Among 14 crystals that contain nitrogen, I want the one whose band gap comes to 2.68 eV within 0.20 eV. The band gap is calculated with r2SCAN in VASP, candidate by candidate.

Known mean atomic mass of each candidate:

| candidate | structure | mean atomic mass (u) |
|---|---|---|
| GdN | P4mm | 86 |
| BN | Amm2 | 12 |
| In2AsN | P-4m2 | 80 |
| Ga3AlN4 | Cmm2 | 37 |
| YIn3N4 | P3m1 | 61 |
| Al2GaN3 | P-4m2 | 28 |
| ScAl7N8 | P3m1 | 22 |
| Ge3N4 | P6_3/m | 39 |
| Al7BN8 | P3m1 | 19 |
| GaN | I-4m2 | 42 |
| BN | Cmm2 | 12 |
| Si3N4 | P6_3/m | 20 |
| H4NF | P6_3mc | 6 |
| BN | P2_1/m | 12 |

My choice follows earlier results for crystals that contain nitrogen, in which a higher mean atomic mass mostly came with a smaller band gap.

1. First candidate: Al7BN8. Its band gap comes out as 4.50 eV.
2. That is above the target. I move to a higher mean atomic mass and take GaN (42 u), which gives 2.03 eV.
3. Taking the last two results as a straight line, the target lies at a mean atomic mass near 36 u, so I calculate Ga3AlN4 (37 u) next: 2.73 eV.

This is the crystal sought. Search finished after three runs.